# Adjusting pressure to reach a chosen lattice parameter a in LuSc2AlO6 (P-6m2)

Aim: find the pressure at which the lattice parameter a of LuSc2AlO6 (P-6m2) reaches 3.3835 Å, within 0.0020 Å. Calculations with PET-MAD-S 1.6 in UPET answer this. The available settings are 0, 1.5, 3 and 6 GPa. No other setting can be run.

The search starts at 0 GPa. The result is 3.4157 Å. Result so far: too high. From physics, pressure usually shortens the lattice parameters. The search therefore continues with 3 GPa, which gives 3.3997 Å. The last two runs define a straight line. It meets the target near 6.0 GPa. The closest setting is 6 GPa, which gives 3.3848 Å. The result is close enough to the target. No further run is needed.